This search looks for the biaxial strain in the (001) plane that gives Ti2N (I4_1/amd) a volume per atom of 12.22 Å³, within 0.02 Å³. All runs use PBEsol in VASP 6.6.1. The choice is limited to -0.75, 0, +0.75 and +1.5 %. Runs at other settings are not possible.

The search starts at 0 %, which gives 12.34 Å³. The result is too high. From physics, stretching a crystal usually gives it more volume. That points to -0.75 % as the next setting. -0.75 % gives 12.21 Å³. This is close enough. The search is complete after two runs.